We have 14 crystals of space group R-3 that contain oxygen to choose from. We want one with a band gap of 3.7 eV, give or take 0.2 eV. Each candidate is calculated in turn with PW91 in FLEUR. Before these calculations, the structures had been relaxed with PBE.

We do not need to calculate the mean atomic mass. It is known for all candidates:

| candidate | mean atomic mass (u) |
|---|---|
| Li2TaNbO6 | 38.4 |
| La2ScAlO6 | 44.6 |
| AlGaO3 | 28.9 |
| Ba2LaIrO6 | 70.2 |
| GeSn3O8 | 46.4 |
| Li2TaSbO6 | 41.3 |
| MgSiO3 | 20.1 |
| Ir3RuO8 | 67.1 |
| HfSn3O8 | 55.2 |
| TaAg2SbO6 | 61.4 |
| TiFeO3 | 30.3 |
| Na2TaNbO6 | 41.6 |
| TiZnO3 | 32.2 |
| MgGeO3 | 29.0 |

Earlier results for crystals of space group R-3 that contain oxygen link the two properties the opposite way: a higher mean atomic mass mostly comes with a smaller band gap. This holds for crystals of space group R-3 that contain oxygen, and we use it to guide the choice. First up is Ba2LaIrO6, with a band gap of 0.0 eV. We are below the target. So we look for a lower mean atomic mass. Li2TaSbO6, at 41.3 u, gives 3.0 eV. Using a straight line through the last two results, we aim for a mean atomic mass near 34.6 u. The best match left is TiZnO3, at 32.2 u. It gives 3.0 eV. That is too low. So next we pick a crystal with a lower mean atomic mass: AlGaO3, at 28.9 u. It gives 3.8 eV. So the search ends here, after four runs. This is the crystal we wanted.